Among 10 crystals that contain gallium, which one has a Young's modulus of 46.04 GPa, to within 5.00 GPa? Candidates are calculated one after the other with SevenNet-l3i5 in SevenNet.

The table below lists the previously calculated formation energy for each of the candidates.

```
candidate   structure  formation energy (eV/atom)
Sc4AlGaN6        C2/m                     -1.4772
ScGaIn2O6       P-6m2                     -2.0974
AlGa3Cu4O8      P-3m1                     -1.5117
LuGa3O6            R3                     -2.2505
GaBiO3           Imma                     -1.4590
Ga2CuAuSe4        I-4                     -0.3857
GaInAg2O4        P2/c                     -1.1305
GaInBAs3         P3m1                      0.0528
Mn2GaNiN       P4/mmm                     -0.2933
YGa2InO6           Cm                     -2.1029
```

The selection of candidates is guided by earlier results for crystals that contain gallium, in which a higher formation energy mostly goes with a lower Young's modulus.

For GaInAg2O4, the first crystal considered, the calculation gives 92.41 GPa. Since the result exceeds the target, the next candidate should have a higher formation energy. Ga2CuAuSe4, at -0.3857 eV/atom, is selected and yields 45.22 GPa. This is the crystal that was sought, and the search concludes here.